Shear modulus among crystals that contain nickel

Problem: which of 17 crystals that contain nickel has a shear modulus of 88.1 GPa, to within 2.0 GPa? We calculate the shear modulus with PET-OMat-S in UPET, one candidate at a time. Earlier calculations give the volume per atom of each candidate, as listed in the table below.

| candidate | volume per atom (Å³) |
|---|---|
| Ni3RuSi2Ge2 (Pm) | 13.31 |
| Ni5Se8 (C2/m) | 17.58 |
| Al4Ni3Ru (P4/mmm) | 12.43 |
| CoNiCu (C2/m) | 11.14 |
| Ti3AlCoNiRh2 (Amm2) | 13.98 |
| NbNi2PtSi4 (Pm) | 14.40 |
| NiIrRu2 (Pmm2) | 13.35 |
| Ti2ZnNiO6 (R3) | 10.53 |
| Ni7Pd (C2/m) | 11.40 |
| Nb2Ni3Ag (R-3m) | 14.25 |
| FeNi3Pt (I4mm) | 12.09 |
| Ni2PdPtSiGe3 (Pm) | 14.82 |
| Ni2Sb2PCl (P2_1) | 18.29 |
| In3Ni2Cu2Sn (Pmm2) | 17.32 |
| Ni2Ir3Si10 (I4/mmm) | 14.69 |
| MnFeNi9Pt (P3m1) | 11.51 |
| FeNi3O4 (Pm-3m) | 9.74 |

Previous results for crystals that contain nickel indicate that the shear modulus is mostly lower when the volume per atom is larger. That helps us choose among the candidates.

The first candidate is Nb2Ni3Ag, and its shear modulus comes out as 68.2 GPa.

The result is below target, so Al4Ni3Ru, with a smaller volume per atom of 12.43 Å³, is next. It gives 88.9 GPa.

We have found the crystal we were looking for, after two runs.